**Search over biaxial strain in the (0001) plane for a target minimum direct gap in Mg4CdTeS4 (R3m)**

Goal: a minimum direct gap of 0.78 eV (within 0.02 eV) for Mg4CdTeS4 (R3m), reached by changing the biaxial strain in the (0001) plane. Calculations were done with PBE in VASP. Only the settings -2, -1, 0, +1 and +2 % were available for the runs.

Starting at -1 %, we obtained 0.56 eV. Because the value was too low and one run gave no direction, we made a second run at -2 %. It came out at 0.45 eV. From a linear estimate through the last two runs, the target lay at about +1.0 %. We ran the nearest available setting, +1 %, and got 0.72 eV. A straight line through the last two runs reached the target at about +1.7 %. The nearest available setting was +2 %, which gave 0.79 eV. That result met the target of 0.78 eV, and no further runs were made.